### Looking through crystals that contain lutetium for a crystal with a given band gap

This search asks which of 10 crystals that contain lutetium reaches a band gap of 3.8 eV, within 0.1 eV. The band gap is computed for a single candidate at each step, with PBEsol+DMFT in w2dynamics 1.1.5 on the bands of Quantum ESPRESSO 7.5. All calculations start from structures relaxed earlier with r2SCAN. DMFT describes the paramagnet at 600 K. The table below gives the known mean atomic mass of each candidate.

| candidate | mean atomic mass (u) |
|---|---|
| LuMoO4 (Cmmm) | 56 |
| SrLuFe2O5 (P4/mmm) | 50 |
| LuGa5Co (P4/mmm) | 83 |
| NaLuRhSb (F-43m) | 106 |
| LuNbS4 (I4_1/a) | 66 |
| LaLuNb2S8 (I-4) | 63 |
| Lu2WMoO8 (Immm) | 63 |
| LuVO4 (I4_1/amd) | 48 |
| NaLi2Lu3Rh3Sb3 (Imm2) | 103 |
| NaLuRhSb (P-43m) | 106 |

We let earlier results for crystals that contain lutetium guide the choice. In those, the ones with a higher mean atomic mass mostly have a smaller band gap. The search begins with LaLuNb2S8, which gives 1.1 eV. Too low. We move to LuVO4, whose mean atomic mass is lower at 48 u, and get 3.9 eV. This crystal is the one we were looking for, and the search stops here.